**Screening crystals that contain fluorine by bulk modulus**

The question was which of 12 crystals that contain fluorine has a bulk modulus of 52.44 GPa, within 2.00 GPa. I calculated the bulk modulus one candidate at a time with PBE+D3 in SIESTA 5.4.2. For each candidate, the volume per atom is known from previous calculations:

```
candidate         structure  volume per atom (Å³)
Rb2CaMgF6             Fm-3m                 15.98
MgZnPF                P-6m2                 17.55
RbMgF3     cubic perovskite                 14.10
CsAgF2               P4/mmm                 21.90
Rb4ClF3               Pm-3m                 27.61
BaCaCl2F2               R3m                 23.50
Cs2GeF6               Fm-3m                 20.48
CsNaF2               P4/mmm                 22.36
CsKF2                P4/mmm                 24.17
RbCaF3     cubic perovskite                 18.27
BiAsF10                P4/m                 15.20
CsRbF2               P4/mmm                 25.48
```

The guide here was a trend from earlier results for crystals that contain fluorine, in which a larger volume per atom mostly comes with a lower bulk modulus. Starting with CsAgF2, I got a bulk modulus of 33.51 GPa. To bring the value up, I chose RbCaF3, with a smaller volume per atom of 18.27 Å³, and it gave 53.42 GPa. Since this is within the tolerance, this crystal is the answer, found after two runs.